Using PET-OMat-S in UPET, we search for the biaxial strain in the (001) plane at which the in-plane stress of W3Mo2 (Fmmm) equals −5.4 GPa to within 1.0 GPa. The calculations, however, can be carried out only at -2, -1, +1 and +2 %, so any answer has to come from among these settings.

We begin at +1 %, where the calculation yields 4.5 GPa. So far the result is too high. Physics tells us that more stretching needs more tensile stress, and following that hint we move to −2 %, where the value comes out at −10.4 GPa. The straight line through the two most recent runs crosses the target at about −1.0 %. Taking the closest available setting, −1 %, we find −4.9 GPa. Since this is within the tolerance of the target, the search ends at this point.